Target minimum direct gap: candidates from crystals of space group C2/m that contain tin

This search goes through 10 crystals of space group C2/m that contain tin one at a time, calculating the minimum direct gap with PBEsol in VASP 6.6.1, until one reaches 0.5 eV within 0.1 eV.

The table below gives the volume per atom of every candidate, taken from earlier calculations.

```
candidate  volume per atom (Å³)
Si5Sn                     22.14
ZrPtSn2S8                 22.20
ZnAl4SnO8                 10.59
ZrHfSn2S8                 22.96
MgAl4SnO8                 10.55
Si4Sn                     22.48
HfTiSn2O8                 11.79
Mg4SiSnO8                 10.64
Zr3SnO8                   12.63
SiGe2SnO8                  9.64
```

For crystals of space group C2/m that contain tin, earlier data show a smaller minimum direct gap mostly accompanying a larger volume per atom. That trend informs which candidate comes next. Starting with ZrPtSn2S8: 0.7 eV. That is too high, so a crystal with a larger volume per atom is next: ZrHfSn2S8, whose volume per atom is 22.96 Å³. It gives 0.3 eV. The value falls short, so we pick Si4Sn, with a smaller volume per atom of 22.48 Å³. Result: 0.4 eV. That matches the target of 0.5 eV. Search closed after three runs.